Finding the biaxial strain in the (0001) plane that gives YCuO2 (P6_3/mmc) a chosen strain normal to the plane

Here the biaxial strain in the (0001) plane serves as the setting to be tuned. The goal is a strain normal to the plane of −0.6 % for YCuO2 (P6_3/mmc), within 0.1 %, as calculated with AM05 in SIESTA 5.4.2. The calculations are available only at the following settings: -1, -0.5, +0.5 and +1 %.

Starting at −0.5 %, the calculation returns 0.3 %.

The last result was too high. The correction follows from the fact that a crystal that is stretched in a plane usually gets thinner across it. The next run was made at +1 %. This gave −0.6 %. This result lies within the tolerance, so the search ends here.